### Screening films with (11-20) faces for a set surface energy

Which of 14 films with (11-20) faces has a surface energy of 1.91 J/m², within 0.04 J/m²? We calculate the surface energy with PET-MAD-S 1.6+D3(BJ) in UPET 0.3.1, one candidate at a time.

Earlier calculations give us a starting point: the mean nearest-neighbour distance of each candidate, shown in the table below.

```
candidate          crystal structure   film  mean nearest-neighbour distance (Å)
Al2CS(11-20)                     R3m  6.9 Å                                1.982
NaSnN(11-20)                  P6_3mc  8.3 Å                                2.174
MgCd2O3(11-20)                  P3m1  8.7 Å                                2.031
Zn2TeSe(11-20)                   R3m  6.3 Å                                2.448
K5Br2Cl3(11-20)                 R-3m  6.8 Å                                3.116
Al2InBP4(11-20)                 P3m1  5.6 Å                                2.205
KBrO3(11-20)                     R3m  5.9 Å                                1.869
AlBN2(11-20)                     R3m  4.3 Å                                1.568
GaIn2SbAs2(11-20)               P3m1  4.4 Å                                2.539
ScInCdO4(11-20)                  R3m  6.8 Å                                2.072
Zn5Te3Se2(11-20)                 R3m  4.2 Å                                2.472
MgZn4SeS4(11-20)                 R3m  7.8 Å                                2.298
GaInSb2(11-20)                   R3m  6.7 Å                                2.681
Cd3TeSeS(11-20)                 P3m1  8.8 Å                                2.576
```

We can use what earlier results tell us about films with (11-20) faces. In these, the ones with a larger mean nearest-neighbour distance mostly have a lower surface energy, and this steers the search.

The search opens with K5Br2Cl3(11-20), whose calculated surface energy is 0.37 J/m².

Too low. The next candidate should have a smaller mean nearest-neighbour distance, so we pick KBrO3(11-20), with 1.869 Å, and get 0.28 J/m².

The result for KBrO3(11-20) moved away from the target, against the rule of thumb, so mean nearest-neighbour distance is not all that matters. The search goes on. We are too low, which points to a crystal with a smaller mean nearest-neighbour distance. With 1.568 Å, AlBN2(11-20) fits, and it gives 1.93 J/m².

That makes this crystal the one we wanted, and the search is done.